For SiAsCl (Ima2), the pressure is varied until the minimum direct gap comes to 1.544 eV within 0.010 eV. Method: HSE06@PBE, program: GPAW. Geometries: relaxed earlier with PBE+D3(BJ). No settings other than 0, 0.5, 1 and 1.5 GPa can be run.

Starting at 0 GPa, a value of 1.843 eV is found. 1 GPa was chosen next, because the first run, made at one end of the range, had given a value that was too high and left settings on only one side. It gave 1.643 eV.

By a straight line through the two latest results, the target lies at about 1.50 GPa. The run at 1.5 GPa, nearest to it, gives 1.546 eV. The result lies within the tolerance of the target, so the search was ended after three runs.